### Which biaxial strain in the (010) plane puts the density of TiO2 (C2/m) where we want it

At what biaxial strain in the (010) plane does TiO2 (C2/m) reach a density of 3.67 g/cm³, to within 0.01 g/cm³? Calculations with optB88-vdW in SIESTA 5.4.2 can settle this. For this one, runs can be done at -1.2, 0, +1.2 and +2.4 % and nowhere in between.

The first run, at 0 %, gives 3.65 g/cm³. The value so far is too low. Since stretching a crystal usually lowers its density, the next setting to try is -1.2 %, and that gives 3.70 g/cm³. So the search finishes without a setting that works. The target 3.67 g/cm³ lies between the values for the adjacent settings -1.2 % and 0 %, and neither is within tolerance. 0 % is the nearer of the two at 3.65 g/cm³. Drawing a straight line between them gives an estimate of about -0.5 %.